Our question concerns GaSe (R3m): for which biaxial strain in the (0001) plane is its band gap equal to 1.071 eV, within a tolerance of 0.040 eV? We answer it by calculation, using VASP 6.6.1 with LDA. The available settings are limited to -2, -1, 0, +1 and +2 %, and the answer must be sought among these.

We begin at 0 % and obtain 0.776 eV. The value is below the target, but one run alone does not show which way to move. A second run at +2 % yields 0.281 eV. The last two runs define a straight line, which crosses the target at approximately -1.2 %. At the nearest available setting, -1 %, we obtain 0.962 eV.

We moved the right way, but not far enough. The next run is therefore at -2 %, further on, and gives 1.072 eV. This lies within the tolerance, and we stop the search at this point. An interpolation between the runs suggests that the value of exactly 1.071 eV corresponds to roughly -1.99 %.

For reference, every run from the preceding steps is collected in the following table, in the order of execution.

| strain (%) | band gap (eV) |
|---|---|
| 0 | 0.776 |
| 2 | 0.281 |
| -1 | 0.962 |
| -2 | 1.072 |